**MnAl2FeSn2 (P-4m2): biaxial strain in the (001) plane required for a given maximum atomic spin moment**

This search determined the biaxial strain in the (001) plane at which the maximum atomic spin moment of MnAl2FeSn2 (P-4m2) equalled 2.88 μB within 0.01 μB, using r2SCAN+rVV10 in VASP. The crystal structures had been relaxed beforehand with PBEsol. Calculations could be carried out only at -3.6, -2.4, -1.2 and 0 %.

At 0 %, the starting point, the result was 3.02 μB. At the outermost setting, the first run had returned a value above the target. The search continued on the one remaining side with -2.4 %, which gave 2.92 μB. The straight line through the two most recent results crossed the target near -3.4 %. At -3.6 %, the nearest available setting, the result was 2.88 μB. The result lay within the tolerance around the target of 2.88 μB, so no further run was made.